## Which of the crystals that contain sulfur reaches the wanted band gap

Calculations with HSE06 in VASP are used to find which of 11 crystals that contain sulfur has a band gap of 1.274 eV. Candidates are taken one by one, and a deviation of up to 0.200 eV is accepted. The structures were relaxed with a different method, PBEsol, before these calculations.

The known mean atomic masses of the candidates are listed below.

| candidate | structure | mean atomic mass (u) |
|---|---|---|
| Be2Hg3Se4S | I-4m2 | 96.77 |
| ZnAg2SnS4 | Aem2 | 66.01 |
| WS3 | P-42_1m | 70.00 |
| Na4SeS | P4/mmm | 33.83 |
| Pb6SeS5 | P-3m1 | 123.54 |
| ZnBeS2 | P-4m2 | 34.63 |
| Li4SeS | P4/mmm | 23.13 |
| Cd5Te2Se2S | R3m | 100.73 |
| AlCuS2 | Pmn2_1 | 38.66 |
| Mg2Cd2HgS5 | R3m | 63.43 |
| CoS2 | Pa-3 | 41.02 |

Among crystals that contain sulfur, a higher mean atomic mass mostly goes with a smaller band gap, according to earlier results. The search uses this as a guide.

For a start, WS3 is taken. Its band gap is 0.000 eV. The value lies below the target, so the next candidate needs a lower mean atomic mass. CoS2, with 41.02 u, gives 0.000 eV. Since the value is too low, Li4SeS is chosen next for its lower mean atomic mass, 23.13 u. It gives 3.873 eV. A straight line through the last two results reaches the target at a mean atomic mass near 35.14 u. Next is ZnBeS2, closest at 34.63 u, which gives 4.080 eV. For ZnBeS2 the value went the wrong way, contrary to the rule of thumb. The mean atomic mass alone does not decide the outcome, and the search continues. Since the value is too high, AlCuS2 is chosen next for its higher mean atomic mass, 38.66 u. It gives 1.303 eV. AlCuS2 meets the target with 1.303 eV, after five runs.